**Maximum zone-centre vibration frequency of V (bcc) as a function of share of V replaced by Nb**

At which share of V replaced by Nb does the maximum zone-centre vibration frequency of V (bcc) come to 232.88 cm⁻¹, within 2.00 cm⁻¹? Calculations with PBEsol, performed in VASP, are used to answer this. Only the following settings can be evaluated: 0, 25, 50, 75 and 100 %.

At 100 %, the initial run gives 222.47 cm⁻¹.
The first run, at the extreme setting, fell short of the target. The search is thus confined to one side, and the next run, at 75 %, gives 233.32 cm⁻¹.
This is within the tolerance of the target, and the search ends.